**Determination of the pressure at which LaGa2BiO6 (P4/mmm) attains a target lattice parameter a**

The pressure at which the lattice parameter a of LaGa2BiO6 (P4/mmm) reaches 3.85 Å, within 0.01 Å, was sought by calculations at the SevenNet-l3i5 level with SevenNet. No runs can be carried out except at 0, 2.5, 5 and 10 GPa.

The search was started at 2.5 GPa. The result was 3.89 Å. So far the result is too high. It is known that pressure usually shortens the lattice parameters. Accordingly, 10 GPa is chosen as the next setting, and 3.85 Å is obtained. The target of 3.85 Å is thus met within the tolerance, and the search is ended after two runs.